## Screening sheets that contain oxygen for a crystal with a given ionisation energy

The task is to pick, from 12 sheets that contain oxygen, a crystal with an ionisation energy of 8.74 eV within 0.10 eV. We calculate the ionisation energy with r2SCAN+rVV10 in the unnamed plane-wave code, one candidate at a time. Earlier calculations provide the mean nearest-neighbour distance of each candidate, and we list these values here.

| candidate | form | mean nearest-neighbour distance (Å) |
|---|---|---|
| ZnMoO4 | single layer | 1.829 |
| PbSeO3 | 3 layers | 1.838 |
| WMoO6 | 2 layers | 1.767 |
| Tl2O | 2 layers | 2.523 |
| ZnWO4 | single layer | 1.843 |
| Cr2InFeI4O4 | single layer | 2.260 |
| MgMn2O8 | single layer | 1.627 |
| SnO | 4 layers | 2.113 |
| MgTiO3 | single layer | 1.908 |
| PdN2O6 | 2 layers | 1.328 |
| MoO3 | single layer | 1.754 |
| NiO2 | 2 layers | 1.855 |

The choice is guided by a trend seen in earlier results for sheets that contain oxygen: a larger mean nearest-neighbour distance mostly comes with a lower ionisation energy.

For Cr2InFeI4O4, the first candidate, the result is 5.39 eV.

The value lies below the target, so the next candidate should have a smaller mean nearest-neighbour distance. We choose MgMn2O8 (1.627 Å) and obtain 8.72 eV.

It matches the target of 8.74 eV, and the search stops with this crystal.